**Target mean nearest-neighbour distance search across crystals that contain fluorine**

We go through 10 crystals that contain fluorine one at a time, computing the mean nearest-neighbour distance with PBE+U in SIESTA 5.4.2, until one lands within 0.0080 Å of 2.1262 Å. Known beforehand for all candidates, the mean atomic mass is:

```
candidate	mean atomic mass (u)
LiMnF4 (I4_1/amd)	22.98
CsCdF3 (cubic perovskite)	60.46
CsNaMnF6 (F-43m)	36.09
CsKMnF6 (F-43m)	37.88
MnF2 (rutile)	30.98
K2LiFeF6 (P-3m1)	25.50
MnNiF4 (Cmmm)	31.60
HfNF (half-Heusler)	70.50
CsRbMnF6 (F-43m)	43.03
Rb3RuF6 (I4/mmm)	47.15
```

The choice follows a trend from earlier results: in crystals that contain fluorine, the mean atomic mass and mean nearest-neighbour distance mostly rise together, so a higher mean atomic mass points to a larger mean nearest-neighbour distance.

We start with MnF2 and get 2.1121 Å. We need a higher value and turn to MnNiF4, with a higher mean atomic mass of 31.60 u. It returns 2.0447 Å. MnNiF4 goes the wrong way despite its mean atomic mass. The mean atomic mass alone does not decide the outcome, and the search goes on. Since the value is too low, we try CsKMnF6, which has a higher mean atomic mass (37.88 u). Result: 2.1273 Å. This crystal is the one the search looks for, so it stops here.